**Identification among crystals of space group P2/m that contain oxygen of a crystal with a given band gap**

From a set of 15 crystals of space group P2/m that contain oxygen, a crystal with a band gap of 0.9 eV (tolerance 0.1 eV) is sought. The calculations are carried out with PBEsol in VASP, for one candidate at a time.

The following table lists the formation energy of the candidates, taken from previous calculations.

| candidate | formation energy (eV/atom) |
|---|---|
| Co2NiPbO4 | -0.90 |
| Zr3GeO8 | -3.02 |
| HfRu2MoO8 | -1.89 |
| WGe4PbO8 | -1.30 |
| Mg4ZrSnO8 | -2.69 |
| Co2CuPtO4 | -0.93 |
| ZrTiGe2O8 | -2.50 |
| Li7AgO4 | -1.43 |
| TiGe4SnO8 | -1.70 |
| NaCu7O4 | -0.52 |
| SrFeCuO3 | -1.59 |
| SiGe2SnO8 | -1.97 |
| ZrSi3O8 | -2.85 |
| HfV3O8 | -2.69 |
| Ti3SiO8 | -3.03 |

For crystals of space group P2/m that contain oxygen, previous results show a tendency for the band gap to be smaller where the formation energy is higher. This is used to guide the search.

The search begins with Co2NiPbO4, for which the calculated band gap is 0.0 eV. Too low. The search turns to SrFeCuO3, whose formation energy of -1.59 eV/atom is lower, and finds 0.0 eV. With the value too low, ZrTiGe2O8 is chosen next for its lower formation energy of -2.50 eV/atom. The calculation returns 1.2 eV. Linear estimation from the two latest results points to a formation energy near -2.27 eV/atom. The remaining candidate closest to this is SiGe2SnO8 (-1.97 eV/atom), for which the result is 1.7 eV. The result for SiGe2SnO8 moved away from the target, contrary to the rule of thumb, which shows that the formation energy alone does not decide the outcome. The search continues. With the value too high, TiGe4SnO8 is chosen next for its higher formation energy of -1.70 eV/atom. The calculation returns 0.9 eV. This lies within the tolerance around the target of 0.9 eV, so this crystal is the one sought. The search required five runs.